We sought, among 12 crystals of four elements, a crystal with a maximum zone-centre phonon frequency without LO shift of 975.1 cm⁻¹ to within 20.0 cm⁻¹. Candidates were calculated one after another with SevenNet-l3i5 using SevenNet.

The following table gives the known mean atomic mass of each candidate.

| candidate | mean atomic mass (u) |
|---|---|
| CoIrRu2Si8 (R3m) | 56.50 |
| SrTiAl2O6 (P4/mmm) | 28.54 |
| CdCuW2O8 (P2) | 55.97 |
| InCuSnO4 (Pmc2_1) | 51.58 |
| BaSrZr2O6 (I-42m) | 50.34 |
| Na2MnZnO4 (P-6m2) | 28.79 |
| Nb2Co7WMo3 (R3m) | 82.31 |
| LuTaGe2O6 (P4/mmm) | 59.72 |
| MgInHC (P4/mmm) | 38.04 |
| LiGa2CuSe4 (I-4) | 65.73 |
| NiCuAgPd (Cm) | 84.13 |
| MnFeCo3Ni3 (P4mm) | 57.96 |

Earlier results establish a tendency within crystals of four elements: those with a higher mean atomic mass mostly have a lower maximum zone-centre phonon frequency without LO shift. The candidates were chosen with this in mind.

The search started with MnFeCo3Ni3, whose maximum zone-centre phonon frequency without LO shift comes out as 256.6 cm⁻¹. To raise the result, we selected a crystal with a lower mean atomic mass: SrTiAl2O6, at 28.54 u. Its calculation yields 983.7 cm⁻¹. This crystal thus satisfies the target of 975.1 cm⁻¹ within the tolerance and is the one sought.